Search for a target band gap among crystals of three elements

We sought the crystal among 11 crystals of three elements whose band gap is 0.55 eV, within 0.07 eV. The band gap was calculated for one candidate at a time with SCAN in GPAW. The calculations used structures that had previously been relaxed with r2SCAN+D3(BJ).

The following table lists the mean atomic mass, which is known for every candidate.

```json
[
  {"candidate": "Ga3InSe4", "structure": "P3m1", "mean atomic mass (u)": 79.98},
  {"candidate": "GaTeCl", "structure": "Pnnm", "mean atomic mass (u)": 77.59},
  {"candidate": "Zr3Se4S2", "structure": "P-3m1", "mean atomic mass (u)": 72.63},
  {"candidate": "Ga3InS4", "structure": "P3m1", "mean atomic mass (u)": 56.53},
  {"candidate": "Mo4Te5Se3", "structure": "Pm", "mean atomic mass (u)": 104.89},
  {"candidate": "Mo2SeS3", "structure": "Pm", "mean atomic mass (u)": 61.18},
  {"candidate": "Re4Te5Se3", "structure": "Pm", "mean atomic mass (u)": 134.98},
  {"candidate": "Ga3InTe4", "structure": "P3m1", "mean atomic mass (u)": 104.30},
  {"candidate": "W4Se3S5", "structure": "Pm", "mean atomic mass (u)": 94.38},
  {"candidate": "GaTlS2", "structure": "P3m1", "mean atomic mass (u)": 84.56},
  {"candidate": "GaInS2", "structure": "P3m1", "mean atomic mass (u)": 62.17}
]
```

In earlier results for crystals of three elements, crystals whose mean atomic mass is higher mostly have a smaller band gap. We rely on this trend when selecting candidates.

The first calculation, for Mo2SeS3, gave 0.96 eV. With the result above the target, we turned to Zr3Se4S2, whose mean atomic mass of 72.63 u is higher. It yielded 0.61 eV. It is therefore the crystal that was looked for. The search required two runs.